The aim here is to find the biaxial strain in the (0001) plane at which the strain normal to the plane of ZrSe2 (CdI2 type) reaches 0.438 %, to within 0.080 %. This was done with calculations using LDA in SIESTA. In practice, runs were possible at the following settings and no others: -1.5, -0.75, +0.75 and +1.5 %.

The search began with a run at +1.5 %, giving -0.788 %. It is known that a crystal that is stretched in a plane usually gets thinner across it. As the result up to this point was too low, this pointed towards -0.75 %, which gave 0.392 %. This is close enough to 0.438 % to meet the tolerance, and so the search ended.